The question was which of 13 crystals that contain cadmium had an electronic permittivity of 4.2, within 0.1. The electronic permittivity was calculated for one candidate at a time with PBEsol in VASP. Below, each candidate is listed with its band gap, taken from earlier calculations.

```
candidate       structure  band gap (eV)
Mg2Zn2CdTe5          Imm2           1.36
ZnCd2C3N6            C2/m           2.17
Mg3CdF8             Pm-3m           4.58
Cd3Br2Cl2F2          Fmmm           2.10
Ba2CdSe2F2          P-4m2           1.89
ZnCd2S3            Cmc2_1           1.35
CsKCd2Cl6           Fm-3m           1.69
Ca3CdO4              Cmmm           2.63
K2CdSiS4            I-42m           1.49
CsCdP3O6               R3           3.15
CdCO3                R-3c           2.76
CdHF         half-Heusler           2.00
Mg4CdS5             I-4m2           2.60
```

Among crystals that contain cadmium, a larger band gap had mostly gone with a lower electronic permittivity in earlier results. The choice was guided by this. ZnCd2C3N6 was calculated first. Its electronic permittivity was 4.7. Too high. The search moved to a larger band gap and chose Mg4CdS5, at 2.60 eV, which gave 4.5. From the last two results, a straight line gave a band gap of about 3.24 eV for the target. CsCdP3O6, at 3.15 eV, was the nearest remaining crystal and gave 3.5. The straight line through the last two points reached the target at a band gap near 2.77 eV. The next candidate was therefore CdCO3, whose band gap is 2.76 eV. It gave 3.4. The result for CdCO3 moved away from the target, against the rule of thumb, so the band gap was not all that counted. To raise the value, Ca3CdO4 was calculated next, its band gap being 2.63 eV and thus smaller. The result was 4.3. This crystal matched the target of 4.2, and the search was ended after five runs.